Which of the crystals that contain zinc comes closest to a target formation energy?

Problem: among 17 crystals that contain zinc, find one with a formation energy within 0.04 eV/atom of -0.66 eV/atom. Method: PBEsol, in GPAW, calculating one candidate after another.

The table below lists the mean nearest-neighbour distance for each candidate, taken from earlier calculations.

| candidate | mean nearest-neighbour distance (Å) |
|---|---|
| MgZn2CdTe4 (Cm) | 2.67 |
| ZnIn2Se4 (Ama2) | 2.51 |
| ZnCd2SeS2 (P3m1) | 2.46 |
| Mg2Zn3CdO6 (R3) | 1.98 |
| ZnCdTe2 (R-3m) | 2.88 |
| ZnBe2 (C2/c) | 2.36 |
| ZnAl3 (P6_3/mmc) | 2.78 |
| Zn2Cu4GeSnSe8 (C2) | 2.41 |
| Zn4Cd2Hg2P4BrCl3 (Fmm2) | 2.40 |
| Zn3HgS4 (P-43m) | 2.36 |
| ZnPbTeSe (Fmmm) | 2.83 |
| TiZn (R-3m) | 2.73 |
| Mg2Zn4Se3S3 (P3m1) | 2.39 |
| ZnCu (P4mm) | 2.51 |
| ZnSiN2 (R3m) | 1.78 |
| CaZn2Sb2 (P-3m1) | 2.77 |
| Zn3CdSe4 (Amm2) | 2.45 |

For crystals that contain zinc, earlier results suggest that the formation energy tends to be higher when the mean nearest-neighbour distance is larger. We let this guide the search.

For the first candidate, ZnCu, we obtain a formation energy of -0.07 eV/atom. This is too high, so we turn to a crystal with a smaller mean nearest-neighbour distance: Mg2Zn3CdO6, with 1.98 Å. It gives -1.78 eV/atom. We are below the target, so we move to ZnCd2SeS2, with a larger mean nearest-neighbour distance of 2.46 Å. Its result is -0.65 eV/atom. Since this crystal meets the target, the search is finished after three runs.